We searched among 13 crystals that contain fluorine for one with a band gap of 10.590 eV, within 0.300 eV, calculating the band gap of one candidate at a time with GLLB-SC in GPAW 26.7.0. The structures used here had first been relaxed with a different method, PBE. The table below listed the candidates with their mean atomic mass, which was known before the search began.

```
candidate	mean atomic mass (u)
SrF2 (fluorite)	41.9
SrPbF4 (R-3m)	61.8
BaSr3F8 (Pm-3m)	46.0
Cs2PdI2F4 (C2/m)	78.0
BaClF (P4/nmm)	63.9
CsAsF6 (R-3)	40.2
HfNF (Pmn2_1)	70.5
KCaCO3F (P-6m2)	22.6
MgF2 (fluorite)	20.8
RbBe2BO3F2 (R32)	22.3
MgF2 (rutile)	20.8
Tl3BrF2 (P-6m2)	121.8
KNaF2 (R-3m)	25.0
```

Among crystals that contain fluorine, earlier results showed that the band gap was mostly smaller where the mean atomic mass was higher. The search followed this trend.

We began with CsAsF6 and obtained 8.581 eV. The value lay below the target, so the search moved to a lower mean atomic mass. For KCaCO3F, with 22.6 u, the calculation gave 8.747 eV. The last value fell short of the target, so MgF2 (fluorite), with its lower mean atomic mass of 20.8 u, was calculated next, giving 11.417 eV. The last value exceeded the target, so RbBe2BO3F2, with its higher mean atomic mass of 22.3 u, was calculated next, giving 10.775 eV. This crystal fell within the tolerance, so the search was complete after four runs.